### Films that contain nitrogen: screening by band gap

This record asks which of 14 films that contain nitrogen has a band gap of 3.2 eV, to within 0.1 eV. The band gap is calculated for one candidate at a time with r2SCAN in the unnamed code. Values of mean nearest-neighbour distance from earlier calculations are listed for every candidate below.

```json
[
  {"candidate": "ZrZnN2(11-20)", "crystal structure": "P3m1", "film": "8.2 Å", "mean nearest-neighbour distance (Å)": 1.967},
  {"candidate": "In2AsN(11-20)", "crystal structure": "P3m1", "film": "7.7 Å", "mean nearest-neighbour distance (Å)": 2.236},
  {"candidate": "HfVN2(001)", "crystal structure": "Pmmn", "film": "5.1 Å", "mean nearest-neighbour distance (Å)": 2.093},
  {"candidate": "MgCN2(11-20)", "crystal structure": "P6_3/mmc", "film": "8.1 Å", "mean nearest-neighbour distance (Å)": 1.445},
  {"candidate": "ZrHfCN(11-20)", "crystal structure": "R3m", "film": "9.7 Å", "mean nearest-neighbour distance (Å)": 2.196},
  {"candidate": "BN(10-10)", "crystal structure": "wurtzite", "film": "4.4 Å", "mean nearest-neighbour distance (Å)": 1.417},
  {"candidate": "Ga2In2SbAsN2(11-20)", "crystal structure": "–", "film": "7 Å, Sb at the surface", "mean nearest-neighbour distance (Å)": 2.174},
  {"candidate": "NbWCN(11-20)", "crystal structure": "P3m1", "film": "5.8 Å", "mean nearest-neighbour distance (Å)": 2.084},
  {"candidate": "SiGeSnN4(010)", "crystal structure": "P2_1/m", "film": "4.7 Å", "mean nearest-neighbour distance (Å)": 1.761},
  {"candidate": "GaAgBrN(11-20)", "crystal structure": "R3m", "film": "10.0 Å", "mean nearest-neighbour distance (Å)": 2.100},
  {"candidate": "YSc2InN4(100)", "crystal structure": "I-4m2", "film": "6.9 Å", "mean nearest-neighbour distance (Å)": 2.230},
  {"candidate": "HfMoCN(11-20)", "crystal structure": "P3m1", "film": "7.4 Å", "mean nearest-neighbour distance (Å)": 2.103},
  {"candidate": "Hf2CN4(10-11)", "crystal structure": "P-3m1", "film": "8.5 Å", "mean nearest-neighbour distance (Å)": 1.707},
  {"candidate": "Hf3TiC2N2(110)", "crystal structure": "P4mm", "film": "4.5 Å", "mean nearest-neighbour distance (Å)": 2.143}
]
```

For films that contain nitrogen, earlier results link a larger mean nearest-neighbour distance to a smaller band gap in most cases, so candidates were chosen with this in mind.

The search begins with Hf3TiC2N2(110), whose band gap comes out at 0.0 eV.

As the result falls short of the target, the next candidate has a smaller mean nearest-neighbour distance. Hf2CN4(10-11) (1.707 Å) yields 3.2 eV.

This crystal meets the target within the tolerance, and the search finished after two runs.